Out of 10 crystals that contain arsenic, one is sought whose elastic constant C12 equals 103.5 GPa within 1.0 GPa. The elastic constant C12 is computed candidate by candidate with PBE in Quantum ESPRESSO. The starting point is the mean nearest-neighbour distance of each candidate, taken from earlier calculations. The table lists them.

```json
[
  {"candidate": "Al4SbAs3 (P-43m)", "mean nearest-neighbour distance (Å)": 2.52},
  {"candidate": "Al2InAsP2 (P3m1)", "mean nearest-neighbour distance (Å)": 2.45},
  {"candidate": "GaIn2As3 (P3m1)", "mean nearest-neighbour distance (Å)": 2.58},
  {"candidate": "In3As2P (I-4m2)", "mean nearest-neighbour distance (Å)": 2.64},
  {"candidate": "Al4AsP3 (P-43m)", "mean nearest-neighbour distance (Å)": 2.40},
  {"candidate": "GaAs (wurtzite)", "mean nearest-neighbour distance (Å)": 2.49},
  {"candidate": "PbSbAsO6 (P312)", "mean nearest-neighbour distance (Å)": 1.98},
  {"candidate": "LiZnAs (half-Heusler)", "mean nearest-neighbour distance (Å)": 2.58},
  {"candidate": "AlGa2AsP2 (P3m1)", "mean nearest-neighbour distance (Å)": 2.40},
  {"candidate": "LiBeAs (P4/nmm)", "mean nearest-neighbour distance (Å)": 2.44}
]
```

Earlier work on crystals that contain arsenic links the mean nearest-neighbour distance to the elastic constant C12 inversely. Where the mean nearest-neighbour distance is larger, the elastic constant C12 mostly falls. This guides the selection.

First, LiZnAs is examined. Its elastic constant C12 is 31.0 GPa. Too low a value calls for a smaller mean nearest-neighbour distance. The candidate PbSbAsO6, with 1.98 Å, is calculated next and gives 103.0 GPa. It meets the target of 103.5 GPa within the tolerance. The search ends after two runs.